Calculations with PET-OMat-S in UPET, done one candidate at a time, were used to find which of 13 crystals that contain hafnium has a Young's modulus of 317.56 GPa, within 10.00 GPa. The table lists the volume per atom for each candidate, from previous calculations.

| candidate | structure | volume per atom (Å³) |
|---|---|---|
| Hf5P2CN2 | Cm | 14.5 |
| ZrHfAs4 | Pmn2_1 | 19.2 |
| Zr3HfNb2N6 | P3m1 | 11.7 |
| Hf6Ga2W | P-62m | 20.4 |
| Hf3CN2 | Immm | 12.0 |
| Zr7HfN8 | I4/mmm | 12.1 |
| HfTaNbN3 | P2_1/m | 11.2 |
| Hf2Ni8As3P | Amm2 | 13.0 |
| HfIn2WO7 | Cm | 15.6 |
| ScHfGaAu | F-43m | 19.4 |
| HfVMoC2 | R3m | 12.1 |
| HfTaVC2 | R3m | 12.6 |
| ZrHf2CN2 | I4mm | 12.1 |

Among crystals that contain hafnium, a larger volume per atom has mostly gone with a lower Young's modulus in earlier results, so the search uses that. The first run, for ZrHfAs4, gives 166.23 GPa. That is below target. Next is HfIn2WO7, with a smaller volume per atom of 15.6 Å³. Result: 80.34 GPa. HfIn2WO7 breaks the expected trend, which shows that volume per atom does not account for everything. Since the value is too low, a smaller volume per atom is needed. HfTaNbN3, with 11.2 Å³, gives 336.75 GPa. Fitting a line through the last two results gives a volume per atom of roughly 11.5 Å³. Of the remaining crystals, Zr3HfNb2N6 comes closest with 11.7 Å³, and gives 314.55 GPa. This crystal meets the target within the tolerance. Total: four runs.